### Which pressure gives Mg2ZnO3 (Pmmm) the wanted density

Goal: a density of 4.771 g/cm³ for Mg2ZnO3 (Pmmm), within 0.008 g/cm³, by choice of pressure. The runs are done with PBEsol in VASP. Only the settings 0, 1.5, 3, 4.5 and 6 GPa are available for runs.

The search begins at 0 GPa, with a result of 4.729 g/cm³.

The value so far is too low. Since pressure raises the density, the next run uses 1.5 GPa. It gives 4.771 g/cm³. The result lies within the tolerance, and the target of 4.771 g/cm³ is met after two runs.